**Finding the biaxial strain in the (10-10) plane that gives NaNbS2 (P6_3/mmc) a chosen mean nearest-neighbour distance**

Our goal: tune the biaxial strain in the (10-10) plane until the mean nearest-neighbour distance of NaNbS2 (P6_3/mmc) comes to 2.53 Å, to within 0.01 Å. Each run is a PET-MAD-S 1.6 calculation done in UPET 0.3.1. Keep in mind that runs are possible only at -3.6, -2.4, -1.2 and 0 %, and at no other setting.

Starting at 0 %, we get 2.58 Å. Here the physics tells us where to go: stretching a crystal usually moves its atoms apart. Our value is too high, so we step to −2.4 % and get 2.55 Å. From the last two runs, a linear estimate says about −4.0 %. We go to −3.6 %, as close as we can get, and the result is 2.53 Å. That is within the tolerance, and the search stops after three runs.